**Finding the biaxial strain in the (0001) plane at which CoO (R-3m) reaches a target mean nearest-neighbour distance**

At which biaxial strain in the (0001) plane does the mean nearest-neighbour distance of CoO (R-3m) come to 2.0820 Å, within 0.0004 Å? This is determined with PBEsol in GPAW 26.7.0. Calculations are available only at -1, -0.5, 0, +0.5 and +1 %.

At 0 %, the first run yields 2.0782 Å. As stretching a crystal usually moves its atoms apart and the result so far is too low, the search moves to +1 %, giving 2.0823 Å. With 2.0823 Å at +1 %, the target of 2.0820 Å is reached after two runs.